The question is this. At what biaxial strain in the (0001) plane does the band gap of Al3AsP2 (P3m1) reach 0.92 eV, within 0.02 eV? We answer it with revPBE calculations in GPAW 26.7.0. The structures were relaxed beforehand with PBEsol. Runs are only possible at -3.6, -2.4, -1.2 and 0 %.

To begin, we take −2.4 %. This yields 1.12 eV. That is too high. One run cannot show which way to go, so we try a second setting, at 0 %. It gives 1.41 eV. Fit a straight line to the last two points. It meets the target at about −4.1 %. So the next run is at −3.6 %, the nearest setting, and gives 0.93 eV. That lies within the tolerance. The search is complete after three runs.